Finding the share of Cd replaced by Mg that gives CdTe (wurtzite) a chosen Poisson's ratio

For CdTe (wurtzite), we look for the share of Cd replaced by Mg that gives a Poisson's ratio of 0.358, to within 0.001. Each run is a PBEsol calculation in VASP. Only the settings 0, 25, 50, 75 and 100 % are open to calculation, and no values in between can be tried.

Our first calculation is made at 25 %. It gives 0.355. We are below the target, and one run cannot show the way. A second run, at 75 %, gives 0.360. Drawing a straight line through the last two results, we expect the target at roughly 55 %. We run at 50 %, the closest available setting, and obtain 0.358. That is close enough to the target of 0.358, so we stop.